We search 9 crystals of space group I-4m2 for a minimum direct gap of 3.45 eV, within 0.05 eV, calculating one candidate after another with LDA in CP2K 2026.2. This table gives the known mean atomic mass for every candidate.

\begin{tabular}{lr}
\hline
candidate & mean atomic mass (u) \\
\hline
Hg3Pb2Te5 & 165 \\
AlGa2P2N & 40 \\
SiGe4 & 64 \\
AlB2AsP2 & 31 \\
AlIn2As3 & 80 \\
Al2GaN3 & 28 \\
Al2GaP3 & 36 \\
AlIn6P7 & 67 \\
Ga2InN3 & 49 \\
\hline
\end{tabular}

For crystals of space group I-4m2, earlier results point to a pattern: when the mean atomic mass is higher, the minimum direct gap is mostly smaller. We choose candidates with that in mind.

Starting with Ga2InN3, we get 0.76 eV. The result falls short, so we pick Al2GaN3, whose mean atomic mass is lower at 28 u. We get 3.47 eV. So this crystal is the one we were looking for.